Finding the biaxial strain in the (001) plane that gives TaNb3S8 (P2/m) a set strain normal to the plane

Find, with PBE in CP2K 2026.2, the biaxial strain in the (001) plane that gives TaNb3S8 (P2/m) a strain normal to the plane of 1.81 % within 0.20 %. Runs can be made at -1.5, -0.75, +0.75 and +1.5 % only.

The run at +1.5 % comes out at -1.66 %.
A crystal that is stretched in a plane usually gets thinner across it. With the value too low, the search moves to +0.75 %, which gives -0.86 %.
The last two runs, joined by a straight line, point to about -1.75 %. At -1.5 %, the closest available, the result is 1.93 %.
This lies within the tolerance. Done after three runs.